### The density of Ge3Sn2 (R-3m) as a function of biaxial strain in the (0001) plane: locating a target value

Using PBE in VASP, we search for the biaxial strain in the (0001) plane at which the density of Ge3Sn2 (R-3m) equals 5.30 g/cm³, give or take 0.01 g/cm³. Since calculations could be done at -1.6, -0.8, 0, +0.8 and +1.6 % only, the question must be answered among these values.

A first calculation at -1.6 % yields 5.39 g/cm³. At present the result is too high. We know that stretching a crystal usually lowers its density, and this points towards 0 %. That setting gives 5.25 g/cm³. The linear estimate from the last two runs is about -0.57 %. The nearest setting we can use is -0.8 %, giving 5.32 g/cm³. Here the search finds no suitable setting. 5.30 g/cm³ falls between the results of -0.8 % and 0 %, two neighbouring settings, and both lie outside the tolerance. The closest result is that of -0.8 %, namely 5.32 g/cm³, and a linear interpolation suggests -0.57 %.